# A search among films that contain cadmium for a given ionisation energy

The question here is which of 9 films that contain cadmium has an ionisation energy of 7.26 eV, within 0.03 eV, where the ionisation energy is calculated with PBEsol in Quantum ESPRESSO 7.5 one candidate at a time.

Earlier calculations already give the mean nearest-neighbour distance of each candidate, as listed in the table below.

```
candidate,crystal structure,film,mean nearest-neighbour distance (Å)
ZnCdHgTe3(100),Imm2,6.7 Å,2.6981
ZnCd4Se2S3(100),Imm2,8.2 Å,2.4302
Cd5Te2SeS2(11-20),R3m,8.7 Å,2.5929
CsCdBr3(10-10),P6_3/mmc,13.2 Å,2.9409
ZnCdO2(11-20),P3m1,6.8 Å,1.9647
CdSiP2(11-20),R3m,3.9 Å,2.2487
Cd4HgTe5(100),Imm2,6.9 Å,2.7757
ZnCdSe2(11-20),R3m,8.3 Å,2.4536
Cd2As2O7(110),C2/m,10.9 Å,1.8089
```

Among films that contain cadmium, a larger mean nearest-neighbour distance has mostly gone together with a lower ionisation energy in earlier results. We use this to choose the next candidate. Starting with CsCdBr3(10-10), the ionisation energy is 5.75 eV. Below target. The next choice is ZnCdO2(11-20), with a smaller mean nearest-neighbour distance of 1.9647 Å. Its result is 5.88 eV. Because the result is too low, we choose Cd2As2O7(110) next, whose mean nearest-neighbour distance of 1.8089 Å is smaller. Its value is 7.27 eV. This crystal therefore fulfils the search, which ends after three runs.